### Searching films that contain silicon for a crystal with the ionisation energy I need

The search covers 9 films that contain silicon, looking for an ionisation energy of 8.6 eV within 0.2 eV, and each candidate is calculated individually with r2SCAN in VASP 6.6.1. The geometries used here come from an earlier relaxation with PBE. The candidates and their band gaps, as obtained in earlier calculations, are as follows:

```
candidate          crystal structure                    film  band gap (eV)
CdSiAs2(110)                   I-42d                   6.3 Å            0.6
K2Si2Pb2O7(10-10)                P-3                  14.9 Å            3.5
SiO2(110)                      I-42d                   7.1 Å            4.1
Si2GeSn(11-20)                  P3m1         6.2 Å, H-capped            2.2
TiNiSi(110)             half-Heusler                   3.9 Å            0.2
Si3SO5(100)                        –  13 Å, S at the surface            1.0
Si5SnC2(010)                      Cm                   3.6 Å            1.0
SiGe(0001)                      R-3m         6.5 Å, H-capped            1.6
K2SiF6(110)                    Fm-3m                   5.8 Å            7.8
```

In earlier results for films that contain silicon, those with a larger band gap have mostly had a higher ionisation energy as well, and this guides the choice here.

The first candidate is SiGe(0001), and its ionisation energy comes out at 5.0 eV. The value falls short, so the next choice is K2SiF6(110), whose band gap of 7.8 eV is larger. Its result is 8.7 eV. That matches the target of 8.6 eV, and the search ends after two runs.